Candidates are 16 crystals of space group Pm. Want formation energy at -0.9607 eV/atom, within 0.0400 eV/atom. PBE+D3(BJ) in GPAW, one at a time. Below is the mean nearest-neighbour distance for every candidate, taken from earlier calculations.

```json
[
  {"candidate": "Ta2Se3S", "mean nearest-neighbour distance (Å)": 2.53},
  {"candidate": "Nb3MoSe3S5", "mean nearest-neighbour distance (Å)": 2.47},
  {"candidate": "NbSn3Se4S4", "mean nearest-neighbour distance (Å)": 2.53},
  {"candidate": "Na2PH2Cl", "mean nearest-neighbour distance (Å)": 2.09},
  {"candidate": "W2Mo2Te3Se4S", "mean nearest-neighbour distance (Å)": 2.54},
  {"candidate": "Mo2SeS3", "mean nearest-neighbour distance (Å)": 2.42},
  {"candidate": "NbWSe2S2", "mean nearest-neighbour distance (Å)": 2.47},
  {"candidate": "TiPtTe2Se2", "mean nearest-neighbour distance (Å)": 2.58},
  {"candidate": "Bi3SbTe3Se3", "mean nearest-neighbour distance (Å)": 2.92},
  {"candidate": "Sn4Se5S3", "mean nearest-neighbour distance (Å)": 2.65},
  {"candidate": "TiWMo2Se8", "mean nearest-neighbour distance (Å)": 2.54},
  {"candidate": "Ti2I2BrCl3", "mean nearest-neighbour distance (Å)": 2.51},
  {"candidate": "TaReS4", "mean nearest-neighbour distance (Å)": 2.40},
  {"candidate": "GeSnSe3S", "mean nearest-neighbour distance (Å)": 2.58},
  {"candidate": "Zr2TeSe2S", "mean nearest-neighbour distance (Å)": 2.65},
  {"candidate": "W4Te7Se", "mean nearest-neighbour distance (Å)": 2.72}
]
```

Among crystals of space group Pm, earlier results link a larger mean nearest-neighbour distance to a higher formation energy in most cases. The choice follows this.

First candidate: W4Te7Se. Formation energy: -0.1236 eV/atom.

Too high. Next comes TaReS4, whose mean nearest-neighbour distance is smaller at 2.40 Å. Its result is -1.0292 eV/atom.

Linear estimate: mean nearest-neighbour distance near 2.42 Å. Nearest remaining candidate is Mo2SeS3, at 2.42 Å. Got -0.9329 eV/atom.

So this crystal meets the target of -0.9607 eV/atom. Search finished after three runs.